We look for the biaxial strain in the (100) plane that brings the mean nearest-neighbour distance of Ga8Se5S3 (Cm) to 2.372 Å, with a tolerance of 0.002 Å. Each run uses r2SCAN+D3(BJ) in VASP. For this task, you pick your runs from -3.6, -2.4, -1.2 and 0 % and from nothing else.

Run one uses 0 % and returns 2.385 Å.

So far the result is too high. We know that stretching a crystal usually moves its atoms apart. This tells us which side to search, and the next run uses −1.2 %, which gives 2.373 Å. That meets the target within the tolerance. The search ends here, after two runs.